Which strain along [11-20] under uniaxial stress brings the density of La2YAl3O9 (P-3m1) to 6.005 g/cm³, give or take 0.004 g/cm³? The calculations below, done with PBE in the unnamed code, settle it. Runs were only possible at -0.8, 0, +0.8 and +1.6 %, so the answer is limited to those points.

Starting at 0 %, the result is 6.060 g/cm³. So far the result is too high, and stretching a crystal usually lowers its density. That points to +0.8 %, and running it gave 6.032 g/cm³.

The last two results, joined by a straight line, hit the target at roughly +1.57 %. So next is +1.6 %, giving 6.004 g/cm³. That matches 6.005 g/cm³ within tolerance, so the search is done.